Of 8 crystals of space group R-3m, which reaches a maximum zone-centre phonon frequency without LO shift of 205.4 cm⁻¹, within 4.0 cm⁻¹? Calculations with PBEsol in VASP 6.6.1 answer this, one candidate at a time. Values of the bulk modulus, taken from earlier calculations, are listed for all candidates.

| candidate | bulk modulus (GPa) |
|---|---|
| CaSi2 | 65.76 |
| NaTiS2 | 67.74 |
| NaScO2 | 110.86 |
| RbLaO2 | 71.87 |
| SrSi2 | 60.29 |
| Li3Ga2 | 41.45 |
| Zn3CdO4 | 174.70 |
| CsYSe2 | 38.70 |

The choice is guided by earlier results for crystals of space group R-3m: a higher bulk modulus usually comes with a higher maximum zone-centre phonon frequency without LO shift.

NaTiS2 is calculated first and gives 396.8 cm⁻¹. The value lies above the target, so CsYSe2 is chosen for its lower bulk modulus, 38.70 GPa. It yields 203.1 cm⁻¹. This is within the tolerance, and the search stops at this crystal after two runs.